Problem: determine the biaxial strain in the (001) plane that gives ZnCdO2 (P-4m2) a minimum direct gap of 1.462 eV ± 0.005 eV. Method: HSE06, as run in VASP 6.6.1. All calculations used structures previously relaxed with PBEsol. For this question, the available settings are -2.4, -1.2, 0, +1.2 and +2.4 % only.

We begin at 0 %, which yields 1.451 eV. The value is below the target. Since a single point gives no direction, a second run follows at +2.4 %. It gives 1.498 eV. Since the target falls between the values at 0 % and +2.4 %, the next run is at +1.2 %. It gives 1.474 eV. No setting meets the target. The target of 1.462 eV lies between the results for 0 % and +1.2 %, which are neighbouring settings, but neither result is within the tolerance. The closest is 0 %, with 1.451 eV. A straight line between the two results reaches 1.462 eV at about +0.6 %.